The task is to find a share of Zr replaced by Hf for Zr6CuBi2 (P-62m). At that share of Zr replaced by Hf, the lattice parameter c should be 3.785 Å, within 0.001 Å. Calculations with PET-MAD-S 1.6 in UPET 0.3.1 answer this. The settings at which a calculation may be performed are restricted to 0, 5.56, 8.33 and 16.67 %.

A first calculation at 0 % gives 3.789 Å.

An end setting was tried first, and the value was too high. The remaining settings all lie on one side of it. Next comes 5.56 %, which gives 3.785 Å. The value is close enough to the target. No further runs are needed.